At which number of layers does the ionisation energy of MoSe2 (P6_3/mmc) reach 5.123 eV, give or take 0.010 eV? Calculations with vdW-DF-C09 in SIESTA 5.4.2 can answer that. Results can be obtained for 1, 2, 3 and 5 layers and nothing in between.

The first run, at 2 layers, gives 5.254 eV. That is too high, and a single run does not show which way to go, so the next run is at 3 layers. It gives 5.153 eV. That step went the right way but not far enough, so the next run is at 5 layers, further on. It gives 5.117 eV. That is within the tolerance, so the search ends here after three runs.